**Which of the crystals of three elements has the wanted volume per atom**

The question here is which of 15 crystals of three elements has a volume per atom of 12.8 Å³, within 0.7 Å³. The volume per atom is calculated with PET-OMat-S in UPET, one candidate at a time. Each candidate's mean atomic mass is known in advance and appears in the table below.

| candidate | mean atomic mass (u) |
|---|---|
| PdPtS2 (Pmm2) | 91 |
| ZrRuP (Pnma) | 74 |
| TiGeC2 (P6_3mc) | 36 |
| Ti4NbN5 (R-3m) | 35 |
| ZnSO4 (I-4) | 27 |
| Sn2Te6C (C222) | 113 |
| GeNi2O4 (spinel) | 36 |
| NbVN2 (Cmc2_1) | 43 |
| Al5Ga2N7 (R3m) | 27 |
| B3SbP2 (I-4m2) | 36 |
| Li4SeS (R-3m) | 23 |
| GaSn2Pb2 (P2/c) | 144 |
| HfTiSi (P4/nmm) | 85 |
| PbAs2O6 (P-31m) | 50 |
| CaMg2As2 (P-3m1) | 48 |

For crystals of three elements, earlier results suggest that a higher mean atomic mass usually comes with a larger volume per atom, and the search follows this.

1. First we calculate ZrRuP, which gives 15.4 Å³.
2. The value is too high, which points to a lower mean atomic mass. The next choice, PbAs2O6 at 50 u, yields 13.3 Å³.

That matches the target of 12.8 Å³, so this crystal is the one sought.